Which of 14 crystals of space group R32 reaches a volume per atom of 10.6 Å³, within 0.2 Å³? To answer this, I computed the volume per atom of one candidate at a time with SevenNet-0 in SevenNet 0.13.0.

The table below gives the known mean atomic mass of every candidate.

```
candidate    mean atomic mass (u)
CeGa2PbO6                    58.3
LaYSc2O6                     41.4
MgSnO3                       38.2
Co2NiRh3                     80.9
Sr3YSi8                      48.0
KLiTa2O6                     50.4
LaScAl2O6                    33.4
CeIn2PbO6                    67.3
YSc2InO6                     39.0
Sr2Au3Sb3O8                  78.7
ZrAl2PbO6                    44.8
ZnSiO3                       28.3
SrHfGa2O6                    50.2
CeAl2PbO6                    49.7
```

For crystals of space group R32, previous results indicate that the volume per atom is mostly larger when the mean atomic mass is higher. This guided my selection.

The first candidate was Sr3YSi8, for which I obtained a volume per atom of 22.6 Å³. Since the result is above the target, the next candidate was ZnSiO3, with a lower mean atomic mass of 28.3 u. This gave 9.2 Å³. Drawing a straight line through the two most recent points, I expect the target at a mean atomic mass of roughly 30.4 u. I therefore calculated LaScAl2O6, whose mean atomic mass of 33.4 u is the closest left, and obtained 10.5 Å³. This crystal is therefore the one I was looking for.